We want the biaxial strain in the (0001) plane at which BaLiAs (P-6m2) has a density of 4.22 g/cm³, give or take 0.02 g/cm³. The runs below use PBE in GPAW. For this one, runs can be done at -2.4, -1.2, 0, +1.2 and +2.4 % and nowhere in between.

At 0 % the result is 4.39 g/cm³.

At this point the result is too high. The physics helps here: stretching a crystal usually lowers its density. So +1.2 % is the sensible next step, and it returns 4.31 g/cm³.

From the last two results, a straight line hits the target at roughly +2.5 %. The nearest setting, +2.4 %, gives 4.22 g/cm³.

So +2.4 % does it, with 4.22 g/cm³. That took three runs in total.

Below is a summary of every calculation mentioned above, listed in the order it was done.

```
strain (%)  density (g/cm³)
0                      4.39
1.2                    4.31
2.4                    4.22
```